Using PET-OMAD-S in UPET, the elastic constant C11 was computed candidate by candidate to find, among 12 crystals of space group R3m that contain sulfur, one at 79 GPa within 2 GPa.

The following table lists the candidates together with their mean nearest-neighbour distance, taken from earlier calculations.

| candidate | mean nearest-neighbour distance (Å) |
|---|---|
| Cd4Te2SeS | 2.653 |
| InCdPS | 2.524 |
| Hf4SeS7 | 2.540 |
| HgSnTeS | 2.714 |
| Cd5Te2Se2S | 2.650 |
| Cd2TeS | 2.596 |
| Hg5Te2Se2S | 2.666 |
| Zn8Hg2Te4SeS5 | 2.435 |
| Hg4Te2SeS | 2.669 |
| Zn4Te2SeS | 2.457 |
| NaBS2 | 2.045 |
| Cu4TeSeS2 | 2.274 |

Candidates were chosen according to earlier findings for crystals of space group R3m that contain sulfur, in which a larger mean nearest-neighbour distance mostly accompanied a lower elastic constant C11.

The search started with HgSnTeS and obtained 53 GPa. As the result was too low, Zn4Te2SeS followed, with a smaller mean nearest-neighbour distance of 2.457 Å. It gave 95 GPa. A straight line through the last two results placed the target at a mean nearest-neighbour distance of about 2.555 Å. Of the remaining candidates, Hf4SeS7 came closest, with 2.540 Å, and gave 85 GPa. From a straight line through the two latest results, the target was expected near a mean nearest-neighbour distance of 2.590 Å. We therefore calculated Cd2TeS, with 2.596 Å, and obtained 71 GPa. The interval from 2.540 Å to 2.596 Å in mean nearest-neighbour distance was indicated by the results and the search rule as the location of the wanted crystal. No untried candidate lay within it, so the search was closed. The closest computed value was that of Hf4SeS7, 85 GPa.